Target: a density of 7.11 g/cm³, within 0.01 g/cm³, for Mo2TeSe3 (P3m1). Setting varied: strain along [0001] under uniaxial stress. Method: PET-MAD-S 1.6+D3(BJ) in UPET. No setting other than -1.5, -0.75, 0, +0.75 and +1.5 % can be run.

The search starts at 0 %, which gives 7.06 g/cm³.

So far the result is too low. Because stretching a crystal usually lowers its density, the search moves to -0.75 %. The result there is 7.11 g/cm³.

That result meets the target of 7.11 g/cm³ within the tolerance. The search stops after two runs.